# Finding the right pressure for a chosen volume per atom in YSc6InN8 (C2/m)

The question here is which pressure brings the volume per atom of YSc6InN8 (C2/m) to 11.265 Å³, within 0.030 Å³. We answer it with PET-MAD-S 1.6 calculations in UPET. The choice is limited to the settings that can actually be calculated, namely 0, 3, 6, 9 and 12 GPa.

To begin with, a run at 3 GPa gives 11.735 Å³.

Physics gives a clear hint here, since pressure lowers the volume per atom. As the value so far is too high, the next step is 9 GPa, which yields 11.401 Å³.

On a straight line through the last two points, the target sits at about 11.4 GPa. The closest setting available is 12 GPa, with a result of 11.252 Å³.

So 12 GPa is the answer, giving 11.252 Å³ against a target of 11.265 Å³. It took three runs in all.

The table below lists every run described above, in the order in which they were made.

```
pressure (GPa)  volume per atom (Å³)
3                             11.735
9                             11.401
12                            11.252
```